The target is a film height of 3.05 Å for ZrSeS (single layer), within 0.01 Å. To find the biaxial strain in its plane that gives it, runs with vdW-DF-C09 in SIESTA were made. Runs are restricted to -1.6, -0.8, 0, +0.8 and +1.6 %, and no intermediate settings can be computed.

The first run, at +0.8 %, gives 3.02 Å. The result falls short of the target. To find which way to move, a second run is made at +1.6 %, with 2.99 Å. From a linear estimate through the last two runs, the target lies at about 0.00 %. The closest setting, 0 %, gives 3.05 Å. Since the result falls within the tolerance of the target, the search ends.